Finding the share of In replaced by Ga that gives InN (zinc blende) the wanted Young's modulus

We seek the share of In replaced by Ga at which InN (zinc blende) attains a Young's modulus of 187 GPa to within 6 GPa, determining it through PBE calculations in the unnamed code. It should be kept in mind that the available settings are limited to 0, 25, 50, 75 and 100 %.

A calculation at 25 % provides the starting value of 157 GPa.

This value is too low, and since a single run cannot show which direction to take, a second run is made at 0 %, giving 136 GPa.

Linear estimation from the two most recent results places the target near 61 %. The closest setting on offer is 50 %, where the result is 184 GPa.

This value is within the tolerance of the target, so no further runs were needed, and the search was complete after three runs.